I searched for the pressure at which the minimum direct gap of SrHfAl2O6 (R32) comes to 3.841 eV, with a tolerance of 0.010 eV, running LDA in SIESTA. For the structures I used r2SCAN relaxations done in advance, with a different method from the one used here. Runs are only possible at 0, 4, 8 and 16 GPa, so I'll stick to those.

First I tried 0 GPa. That gives 3.753 eV. A run at one limit of the range gave a value that is too low. The search can only move inward from there. Next comes 8 GPa, with a result of 3.867 eV.

Because 0 GPa and 8 GPa enclose the target, I went to 4 GPa, which lies between them. The result is 3.813 eV. I ended up bracketing 3.841 eV between 4 GPa and 8 GPa. These are adjacent settings and neither gets within the tolerance. Of the two, 8 GPa comes closest at 3.867 eV, and linear interpolation puts the target at about 6.1 GPa.

I've put every run from above into the table below, in chronological order.

| pressure (GPa) | minimum direct gap (eV) |
|---|---|
| 0 | 3.753 |
| 8 | 3.867 |
| 4 | 3.813 |